This search looks for the biaxial strain in the (100) plane at which the band gap of BeO (P4_2/mnm) comes to 8.04 eV, to within 0.02 eV. r2SCAN calculations, run in VASP 6.6.1. We can compute at 0, +1, +2 and +3 %, and at no setting in between.

Starting at +2 %: 7.79 eV.

The value falls short of the target. A probe at +3 % returns 7.62 eV.

Wrong direction. Switching to 0 % gives 8.05 eV.

Close enough to the target of 8.04 eV. Search finished.